The strain along [111] under uniaxial stress is adjusted until the mean nearest-neighbour distance of Mo (bcc) lies within 0.0007 Å of 2.7343 Å. Each run uses revPBE as implemented in VASP. Only the settings 0, +1, +2 and +3 % are accessible in the calculations.

A first calculation is made at 0 %. It yields 2.7443 Å.

The first run was made at an extreme setting. Its result was too high. This left only the settings on one side as candidates. The next choice was +2 %, which gave 2.7347 Å. With this result, the target of 2.7343 Å is met within the tolerance. The search is complete.